Which of 8 crystals that contain oxygen has a mean nearest-neighbour distance of 2.326 Å, within 0.010 Å? To answer this, the mean nearest-neighbour distance is calculated for one candidate at a time with SevenNet-0 in SevenNet.

The search is guided by the mean atomic mass, known for all candidates and given below.

```
candidate     structure  mean atomic mass (u)
HfSnSO2          P4/mmm                    72
Lu2Ge2O5          P-3m1                    64
LaScHf2O7          C2/c                    59
HfTiO4             P2_1                    48
NaLiO      half-Heusler                    15
TaNbB2O8           Pmma                    35
MgZnCd3O5            Cm                    51
Ag2Au2SeO          Amm2                   117
```

Earlier results for crystals that contain oxygen show that those with a higher mean atomic mass mostly have a larger mean nearest-neighbour distance. This trend, which holds for crystals that contain oxygen, guides the choice of candidates. The first candidate is MgZnCd3O5, with a mean nearest-neighbour distance of 2.067 Å. The result is below the target, which points to a crystal with a higher mean atomic mass. HfSnSO2, whose mean atomic mass is 72 u, gives 2.323 Å. This is the crystal sought, as its value is close enough to 2.326 Å.